Question: which of 10 films that contain platinum has a surface energy of 1.495 J/m², within 0.060 J/m²? Method: r2SCAN in VASP 6.6.1, one candidate per run.

Earlier calculations give the mean nearest-neighbour distance of each candidate. They are listed below.

| candidate | crystal structure | film | mean nearest-neighbour distance (Å) |
|---|---|---|---|
| LiCdPtSn(110) | F-43m | 6.9 Å | 2.7890 |
| PtSi(010) | Pnma | 7.2 Å | 2.3703 |
| BaPtSi3(100) | I4mm | 4.4 Å | 2.6159 |
| PtTe(10-10) | NiAs type | 7.3 Å | 2.7595 |
| Cs2PtBr6(110) | Fm-3m | 7.8 Å | 2.7569 |
| K2PtBr6(111) | Fm-3m | 17.3 Å | 2.7233 |
| AlPt(001) | P2_13 | 9.7 Å | 2.5376 |
| Cu5Pt(100) | C2/m | 10.5 Å | 2.4853 |
| MgAlPt2(001) | P2_1 | 10.0 Å | 2.5561 |
| Al2Pt(110) | antifluorite | 6.3 Å | 2.5020 |

For films that contain platinum, the surface energy mostly falls as the mean nearest-neighbour distance rises. Earlier results show this. The choice of the next candidate follows it.

1. Starting with BaPtSi3(100) gives 0.845 J/m².
2. The result is below the target. The next candidate should have a smaller mean nearest-neighbour distance. Cu5Pt(100), at 2.4853 Å, gives 1.740 J/m².
3. Linear estimate from the last two results: mean nearest-neighbour distance of about 2.5211 Å. Nearest remaining candidate: AlPt(001), at 2.5376 Å. Result: 1.547 J/m².

The search ends with this crystal, after three runs. Its result is within the tolerance.